**Search for a target band gap among crystals that contain selenium**

Which of 10 crystals that contain selenium has a band gap of 3.429 eV, within 0.090 eV? To answer this, the band gap is computed with PBEsol, using VASP 6.6.1, for one candidate at a time. Before the search, the mean atomic mass of all candidates is known. The values are given below.

```
candidate       structure  mean atomic mass (u)
Mg3Cd5Hg2Se8S2         Pm                 86.60
Zn4Te3Se            P-43m                 90.41
Pb6SeS5              C2/m                123.54
Hg2SeS              P-4m2                128.05
Mg6TeSe3S2             C2                 47.87
In3AuAs2Se2         P-4m2                106.15
K2Ag2TeSe            P4mm                 83.42
CaMn2Se3            P-3m1                 64.48
Na3SeO4F           I4/mcm                 25.66
Cd5HgSeS5              Cm                 83.49
```

For crystals that contain selenium, earlier results show a general trend: where the mean atomic mass is higher, the band gap is mostly smaller. This trend guides the choice. The calculation for CaMn2Se3, the first candidate, gives 0.000 eV. Since the result is below the target, a crystal with a lower mean atomic mass is chosen next. This is Na3SeO4F, whose mean atomic mass is 25.66 u, and its result is 3.437 eV. That result is within the tolerance, so this is the crystal that was sought.